At which strain along [111] under uniaxial stress does the uniaxial stress of TiW (CsCl type) reach 3.65 GPa, within 0.30 GPa? We answer this with calculations using PBEsol in SIESTA. Runs are available at -2.4, -1.2, +1.2 and +2.4 % and at no other settings.

A first calculation at −1.2 % yields −1.70 GPa. The result is too low, and more stretching needs more tensile stress. Following that, we choose +2.4 % for the next run and obtain 3.73 GPa. That result is close enough to 3.65 GPa, and we can stop.